**On locating a prescribed Young's modulus among crystals that contain calcium**

One of 8 crystals that contain calcium with a Young's modulus of 111.97 GPa, within a tolerance of 5.00 GPa, is sought. The candidates are calculated in turn with PBEsol, using VASP. Earlier calculations provide the formation energy for every candidate. These values are collected in the following table.

```
candidate,structure,formation energy (eV/atom)
CaCu2Si2,I4/mmm,-0.4489
Ca2AgSb,Heusler,-0.6919
SrCa2S3,P-3m1,-2.1904
CaCd2SbP,P3m1,-0.4833
Ca2TiSiO6,P4/mmm,-3.0914
SrCaPI,P4/mmm,-1.2550
Ca2MgO3,P-3m1,-2.9172
Ca3PbO,Pm-3m,-1.6434
```

Among crystals that contain calcium, earlier results indicate that the Young's modulus is mostly lower where the formation energy is higher. The candidates are selected with this in mind.

The calculation is first performed for Ca2AgSb, yielding a Young's modulus of 68.95 GPa. The value is too low. The next candidate is therefore SrCaPI, whose formation energy is lower, at -1.2550 eV/atom, and for which 59.02 GPa is obtained. The result obtained for SrCaPI does not follow the expected trend and moves away from the target. Hence the formation energy is not all that counts, and additional candidates are calculated. Since the value falls short of the target, a candidate with a lower formation energy is chosen, namely Ca3PbO (-1.6434 eV/atom). The calculation yields 112.48 GPa. With this, the crystal that was sought has been found.